# Finding the pressure that gives Al3Ni2 (P-3m1) a chosen mean nearest-neighbour distance

We look for the pressure that brings the mean nearest-neighbour distance of Al3Ni2 (P-3m1) to 2.3709 Å, with a tolerance of 0.0010 Å, using LDA calculations in SIESTA. Calculations can only be run at the following settings: 0, 2, 4 and 6 GPa.

Starting at 2 GPa, we obtain 2.3880 Å. The value so far is too high. Since pressure usually brings the atoms closer together, the next setting should be 4 GPa, which gives 2.3791 Å. From a straight line through the two most recent points, the target lies near 5.8 GPa. At 6 GPa, the nearest available setting, the result is 2.3709 Å. That is within the tolerance, so the search finishes after three runs.